Finding the biaxial strain in the (0001) plane at which AlCuO2 (P6_3/mmc) reaches a target minimum direct gap

To find the biaxial strain in the (0001) plane that gives AlCuO2 (P6_3/mmc) a minimum direct gap of 2.456 eV (within 0.006 eV), I ran a series of PBEsol calculations in the unnamed code. Runs can be set up at -1.2, 0, +1.2 and +2.4 %, but not at any setting other than these.

Starting at 0 %, the calculation gives 2.493 eV.

The value is above the target. With only one point the direction is unknown, so I tried +2.4 % next, which gives 2.572 eV.

A straight line through the last two runs reaches the target at about −1.1 %. The nearest available setting is −1.2 %, which gives 2.455 eV.

That falls within the tolerance around the target, which ends the search.